**Finding the biaxial strain in the (001) plane that gives NbFePb2O6 (P4/mmm) a chosen strain normal to the plane**

The question was at which biaxial strain in the (001) plane the strain normal to the plane of NbFePb2O6 (P4/mmm) reached 1.55 %, within 0.10 %. We answered it with r2SCAN calculations in VASP. We could run the calculations at -1.6, -0.8, +0.8 and +1.6 % and at no other settings.

We started at -0.8 %. The result was 0.76 %. We had a value that was too low. The physics was clear: a crystal that is stretched in a plane usually gets thinner across it. So -1.6 % came next. Its result was 1.57 %. The result was close enough to the target of 1.55 %. The search ended after two runs. By interpolation, exactly 1.55 % corresponded to about -1.580 %.